The task is to find, among 8 point defects in crystals that contain carbon, a crystal with a change in volume per atom of -0.547 %, to within 0.100 %, calculating one candidate at a time with PBE in VASP. Here is the distance to the site's neighbours for each candidate, taken from earlier calculations:

| candidate | crystal structure | defect | mean distance to neighbours (Å) |
|---|---|---|---|
| ZrHf2CN | R3m | 25% B | 2.33 |
| SiSnC2 | P6_3mc | 12.5% Bi | 2.29 |
| Si7C | R3 | As-doped, cell of 32 atoms | 2.46 |
| Zr2CS | P6_3/mmc | P-doped, cell of 32 atoms | 2.49 |
| TiAlC2 | R-3m | B-doped, cell of 28 atoms | 2.29 |
| ZrHf2BC2 | P3m1 | Nb-doped, cell of 24 atoms | 2.32 |
| SnC | zinc blende | 6.25% B | 2.23 |
| ZrWC | P3m1 | Hf-doped, cell of 27 atoms | 2.27 |

What guides the choice is a trend in earlier results for point defects in crystals that contain carbon: where the distance to the site's neighbours is larger, the change in volume per atom is mostly larger too.

The first calculation is for Nb-doped ZrHf2BC2, and the result is -1.501 %.

We're below the target, so we pick P-doped Zr2CS, whose distance to the site's neighbours of 2.49 Å is larger. That gives 2.555 %.

The linear estimate from the last two results is a distance to the site's neighbours of about 2.36 Å. Of those left, ZrHf2CN with 25% B is nearest, with 2.33 Å, and it comes out at 1.237 %.

So here is where the search ends up. Going by the results so far and the rule we used to steer it, the crystal we want should have its distance to the site's neighbours somewhere between 2.32 Å and 2.33 Å, but none of the untried candidates falls in that window. After three runs, the closest we got was the value of Nb-doped ZrHf2BC2, at -1.501 %.